We look among 12 crystals that contain aluminium for a band gap of 0.80 eV within 0.10 eV, calculating one candidate after another with PBEsol in Quantum ESPRESSO.

The table lists the formation energy of every candidate, as known from earlier calculations.

| candidate | formation energy (eV/atom) |
|---|---|
| Al3CoNiCu (P3m1) | -0.4796 |
| Al3GaCu4O8 (P-3m1) | -1.9287 |
| BaAlGeH (P3m1) | -0.5723 |
| AlIn3As3P (Pm) | -0.2597 |
| Al3Co (P-6m2) | -0.1191 |
| Al7As6P (R3m) | -0.4527 |
| AlGa4In3N8 (Pm) | -0.4460 |
| AlCdAsSe (R3m) | -0.4896 |
| Al2GaB2N5 (R3m) | -0.9092 |
| AlB2Sb3 (P3m1) | 0.3630 |
| La6ZnAlC2 (P4/mmm) | -0.1007 |
| YAlO3 (I4/mcm) | -3.3917 |

Guide: for crystals that contain aluminium, earlier results show a smaller band gap mostly where the formation energy is higher.

Al3Co comes first and yields 0.00 eV. Below the target, so a lower formation energy is needed: Al2GaB2N5, at -0.9092 eV/atom, gives 2.57 eV. A linear estimate places the target near a formation energy of -0.3650 eV/atom. Of the remaining candidates, AlGa4In3N8 (-0.4460 eV/atom) is closest and yields 0.76 eV. This crystal is therefore the answer, found after three runs.